The search covers 16 crystals that contain lead. Volume per atom is calculated successively with PBE in CP2K until a value within 1.00 Å³ of 13.24 Å³ is found. The following table lists the known mean atomic mass of each candidate.

```
candidate           structure  mean atomic mass (u)
SrSn2PbO6                Amm2                    63
LiPb                CsCl type                   107
TaAlPb2O6                Pmm2                    72
Si2Ge3Pb                 Imm2                    80
GePbC2                   P3m1                    76
SrPb                     Cmcm                   147
CuPbH3       cubic perovskite                    55
HfTi2PbO6              P4/mmm                    58
SrZrTiPbO6                I-4                    53
Mg2Pb2Te3Se              Pmmm                   116
Hg3PbTe2Se2               R3m                   153
Ba2TiPbO6              P4/mmm                    63
SrPb                   P4/mmm                   147
SrHf2PbO6                Pmm2                    75
CsPbIBr2               P4/mmm                   125
AlCuPbAs2                Pmmm                    90
```

The choice of the next candidate follows a trend seen in earlier results for crystals that contain lead: a higher mean atomic mass mostly comes with a larger volume per atom.

The first candidate is SrPb (P4/mmm). Its volume per atom is 35.88 Å³. The value is too high. SrHf2PbO6, whose mean atomic mass is lower at 75 u, is calculated next and gives 14.25 Å³. Fitting a straight line to the last two points gives a mean atomic mass of about 72 u. TaAlPb2O6, at 72 u, is the nearest match left. It yields 12.55 Å³. This is the crystal being searched for, and the search ends.